To find a density of 3.493 g/cm³, within 0.200 g/cm³, among 13 crystals that contain aluminium, we calculate the density of single candidates in turn, with SevenNet-l3i5 in SevenNet. For every candidate the mean atomic mass is known beforehand, and we list it below.

```
candidate,mean atomic mass (u)
AlRh (WC type),64.9
AlGaInN3 (I4mm),42.3
Nb6AlSn (Pm-3),87.9
Al2Ga3AsP4 (R3m),46.2
Al2GaB2N5 (R3m),21.5
Al4WMo (F222),64.6
YAlCu (P-62m),59.8
CaLiAlAg (F-43m),45.5
CsAlSiO4 (P6_3),36.0
ZnAlAuO4 (R3m),50.5
Al2S3 (R-3c),30.0
Al4GaSb3P2 (R3m),60.5
AlBiO3 (cubic perovskite),56.8
```

We let earlier results for crystals that contain aluminium guide the choice. In those, a higher mean atomic mass mostly came with a higher density.

We begin with Al2S3, for which the calculation gives 2.843 g/cm³. The value lies below the target. Moving to a higher mean atomic mass, we calculate CsAlSiO4, whose mean atomic mass is 36.0 u, and get 3.600 g/cm³. The search is finished, since this crystal comes close enough to 3.493 g/cm³. It took two runs.